The question here is at which thickness of a film with (100) faces the ionisation energy of ZnGeN2 (Pna2_1) reaches 5.76 eV, within 0.01 eV. I answer it with calculations using LDA in Quantum ESPRESSO 7.5. The calculations can be set up at 5.4, 8.1, 10.8 and 13.5 Å, and at no other settings.

The run at 5.4 Å comes out at 5.93 eV.

The value from the first run, taken at an end of the range, was too high. The settings left to try all lie on the same side of it. Of these, 8.1 Å is next, with a result of 5.78 eV.

Still short of the target in the same direction. The run at 10.8 Å gives 5.76 eV.

That is close enough to the target of 5.76 eV, and the search stops after three runs.